**SnSiO4 (Cmmm): maximum zone-centre phonon frequency without LO shift controlled by biaxial strain in the (010) plane**

At what biaxial strain in the (010) plane does SnSiO4 (Cmmm) have a maximum zone-centre phonon frequency without LO shift of 851.25 cm⁻¹, within 2.00 cm⁻¹? Calculations with PBEsol in VASP answer this. Calculations are available only at the following settings: -1, -0.5, 0, +0.5 and +1 %.

The search begins at 0 %, with a result of 826.25 cm⁻¹. The result falls short of the target. To find the direction, a second run follows at +0.5 % and yields 816.27 cm⁻¹.

Drawing a straight line through the two latest results puts the target near −1.25 %. At −1 %, the nearest setting, the result is 850.19 cm⁻¹. That result meets the target of 851.25 cm⁻¹ within the tolerance, so no further runs are needed.